The aim is to find, among 15 crystals that contain copper, one with an elastic constant C33 of 489.05 GPa to within 9.00 GPa. Candidates are calculated one after another using MACE-MPA-0 in MACE. For each candidate, the volume per atom is known from earlier calculations and is given here.

| candidate | structure | volume per atom (Å³) |
|---|---|---|
| In2Cu2O5 | P6_3/mmc | 13.16 |
| Al2NiCu | P4mm | 12.97 |
| Al2Cu2Ag2Au3 | P3m1 | 15.91 |
| Cu2SeO | P-4m2 | 15.36 |
| TiCu | R-3m | 14.50 |
| InCuAg2 | P3m1 | 18.27 |
| AlCuO2 | P6_3/mmc | 10.32 |
| CaNiCuP2 | I-4m2 | 15.03 |
| Al3CuP2S2 | P-4m2 | 19.86 |
| InCu3S3 | R-3 | 18.14 |
| ZnCuO2 | P-4m2 | 12.10 |
| Ga2InCuO4 | P-6m2 | 12.42 |
| CoCu3Pt2 | P3m1 | 13.40 |
| Zn2Ni5Cu | I4/mmm | 11.60 |
| Cu2AgRu | I-4m2 | 14.06 |

Previous results show a trend within crystals that contain copper: a larger volume per atom mostly goes with a lower elastic constant C33. The search uses this to choose.

The search starts with Al2Cu2Ag2Au3, whose elastic constant C33 is found to be 164.68 GPa. Since the result falls short of the target, the next candidate is AlCuO2, with a smaller volume per atom of 10.32 Å³. Its result is 484.61 GPa. In total two runs were needed to find the crystal that was looked for.